Searching crystals of three elements for a target band gap

Which of 16 crystals of three elements has a band gap of 0.738 eV, within 0.080 eV? Each candidate is calculated in turn. The calculations use LDA in PySCF. All structures had first been relaxed with PBE. The mean atomic mass of every candidate is already known. It is listed below.

```json
[
  {"candidate": "Al5AsP4 (R3m)", "mean atomic mass (u)": 33.4},
  {"candidate": "Cd2TeSe (P3m1)", "mean atomic mass (u)": 107.8},
  {"candidate": "ScGaN2 (P3m1)", "mean atomic mass (u)": 35.7},
  {"candidate": "SiSn2C (P3m1)", "mean atomic mass (u)": 69.4},
  {"candidate": "GaInBi2 (P3m1)", "mean atomic mass (u)": 150.6},
  {"candidate": "PbTiO3 (P4mm)", "mean atomic mass (u)": 60.6},
  {"candidate": "Ta2SiGe (Pmmm)", "mean atomic mass (u)": 115.7},
  {"candidate": "Al2AsP (P-4m2)", "mean atomic mass (u)": 40.0},
  {"candidate": "WSiGe (I4mm)", "mean atomic mass (u)": 94.9},
  {"candidate": "HfGeO4 (P-4m2)", "mean atomic mass (u)": 52.5},
  {"candidate": "Al4GaP5 (R3m)", "mean atomic mass (u)": 33.3},
  {"candidate": "RbGeI3 (cubic perovskite)", "mean atomic mass (u)": 107.8},
  {"candidate": "LaGeSn (I-4m2)", "mean atomic mass (u)": 110.1},
  {"candidate": "Ta3AgW4 (Pm)", "mean atomic mass (u)": 173.3},
  {"candidate": "Al2InN3 (Cmc2_1)", "mean atomic mass (u)": 35.1},
  {"candidate": "PbAs2S4 (Pnma)", "mean atomic mass (u)": 69.3}
]
```

Among crystals of three elements, a higher mean atomic mass mostly goes with a smaller band gap. Earlier results show this. The choice of candidate follows from it.

A first calculation for Al5AsP4 gives 1.312 eV. This lies above the target. The search moves to a higher mean atomic mass. The candidate is PbAs2S4 (69.3 u), and it gives 0.685 eV. The match is found. The search ends here, after two runs.